### Choice of strain along [1-100] under uniaxial stress for a target mean nearest-neighbour distance of HfPtSe2S2 (P3m1)

We search for the strain along [1-100] under uniaxial stress that brings the mean nearest-neighbour distance of HfPtSe2S2 (P3m1) to 2.4993 Å, within 0.0005 Å, using r2SCAN+D3(BJ) calculations in VASP 6.6.1. Results can be obtained for -1, 0, +1 and +2 %, but not for intermediate or other settings.

A first run at 0 % gives 2.5069 Å. The current value is too high, and stretching a crystal usually moves its atoms apart. The search therefore moves to -1 %, which yields 2.4990 Å.

This is within tolerance of the target, 2.4993 Å, and the search ends after two runs. An interpolation between runs gives about -0.96 % for exactly 2.4993 Å.